Which of 11 crystals of two elements reaches a maximum zone-centre phonon frequency without LO shift of 655 cm⁻¹ within 20 cm⁻¹? I address this with CHGNet 0.3.0 calculations in the chgnet package, one candidate after another.

The volume per atom of each candidate is known from earlier calculations and is listed in the table below.

| candidate | volume per atom (Å³) |
|---|---|
| WO3 (ReO3 type) | 14.4 |
| Ga2Au (antifluorite) | 20.0 |
| YSn3 (Cu3Au type) | 26.2 |
| Si3C (R3m) | 14.1 |
| TiO2 (P4_2/nmc) | 10.4 |
| TiO2 (rutile) | 10.7 |
| In3Pt2 (P-3m1) | 21.0 |
| TiSi (rock salt) | 16.1 |
| NbAs (I4_1md) | 17.9 |
| PdPt (P4/mmm) | 15.6 |
| LiCl (rock salt) | 17.0 |

Since earlier results for crystals of two elements mostly pair a larger volume per atom with a lower maximum zone-centre phonon frequency without LO shift, I use the volume per atom to pick which candidate to try.

The first candidate is LiCl, for which I obtain 162 cm⁻¹.

Since the value is too low, the next candidate should have a smaller volume per atom. I take TiO2 (P4_2/nmc) (10.4 Å³), which yields 660 cm⁻¹.

The value agrees with 655 cm⁻¹ within the tolerance, so this crystal is the answer to the search.